Among 8 crystals that contain cadmium, which reaches a formation energy of -2.5624 eV/atom to within 0.0700 eV/atom? Calculations with SIESTA at the vdW-DF level, one crystal at a time, decide it. Below are the mean nearest-neighbour distances of the candidates, as found in earlier calculations.

```
candidate         structure  mean nearest-neighbour distance (Å)
TaCdO3     cubic perovskite                                 2.19
CdHgSeS                P3m1                                 2.65
ZrCdSeC                P3m1                                 2.26
MgCdSeS                P3m1                                 2.57
Mg2ZnCdO4               R3m                                 2.20
Mg6ZnCdO8              C2/m                                 2.16
CdGe2Br6              P-3m1                                 2.89
ZnCdSeS                P3m1                                 2.50
```

Earlier results for crystals that contain cadmium show that those with a larger mean nearest-neighbour distance mostly have a higher formation energy, which guides the choice.

We start with TaCdO3, which gives -2.3171 eV/atom.

Above the target, hence Mg6ZnCdO8 next, whose mean nearest-neighbour distance of 2.16 Å is smaller. Result: -2.5539 eV/atom.

That is within tolerance. This crystal is the one looked for, and the search ends.